**Lattice parameter c of ZnCd5Te3Se3 (Cm) as a function of share of Cd replaced by Hg**

The runs below seek the share of Cd replaced by Hg at which ZnCd5Te3Se3 (Cm) has a lattice parameter c of 10.502 Å, within 0.003 Å. All of them were carried out with PBEsol in VASP 6.6.1. The settings available for runs are 0, 20, 60, 80 and 100 %, and each run uses exactly one of them.

The initial run is made at 60 % and gives 10.482 Å.
The value is below the target. Since one run alone does not tell in which direction to go, a second one follows at 100 %, giving 10.502 Å.
This is within the tolerance of the target, so the search ended here after two runs.